**Finding the biaxial strain in the (0001) plane at which Mg2WB6 (P6/mmm) reaches the wanted density**

I wanted to find the biaxial strain in the (0001) plane at which Mg2WB6 (P6/mmm) has a density of 5.75 g/cm³ (tolerance 0.01 g/cm³), so I ran UPET with PET-OMat-S at several settings. I can't choose the setting freely. The runs can be done at -1, 0, +1 and +2 % and at no other values.

The first calculation was at 0 %. It came out at 5.92 g/cm³. The value so far was too high. Since stretching a crystal usually lowers its density, I knew which side to go to, and the next run at +1 % gave 5.83 g/cm³. A straight line through the last two runs reaches the target at about +1.9 %. The nearest setting I could use was +2 %, and it gave 5.75 g/cm³. This is close enough to 5.75 g/cm³, and the search ended with that run.